Which of 15 crystals that contain tantalum has a longitudinal speed of sound of 7.011 km/s, within 0.100 km/s? We calculate the longitudinal speed of sound for one candidate at a time with PBEsol in the unnamed plane-wave code.

As a guide, here is the known mean atomic mass of every candidate.

```
candidate    structure  mean atomic mass (u)
TiTaIr2         P4/mmm                153.31
Ta2Al3Pt      P6_3/mmc                106.32
Ta2PtW          P4/mmm                185.20
Ta2WCN2          P-6m2                 97.63
ZrTaNbRu3         P4mm                111.38
TaWSiC            Pmm2                101.22
TaVW2           P4/mmm                149.89
TaNb2      cubic Laves                122.25
TaNbO4            Cmmm                 56.31
TiTaGe           P-62m                100.48
TaMo2C2N         P-3m1                 68.48
TaMo2           I4/mmm                124.28
TaSiSb          P4/nmm                110.27
Ta2NbC3         I4/mmm                 81.81
Ta2NbVN4          Pmm2                 70.22
```

Earlier results on crystals that contain tantalum show mean atomic mass and longitudinal speed of sound moving in opposite directions in most cases. So a higher mean atomic mass points to a lower longitudinal speed of sound.

The first calculation, for TaNb2, gives a longitudinal speed of sound of 4.972 km/s.

The value is too low. Next comes TaNbO4, whose mean atomic mass is lower, at 56.31 u. It gives 7.032 km/s.

So this crystal is the one. The search took two runs.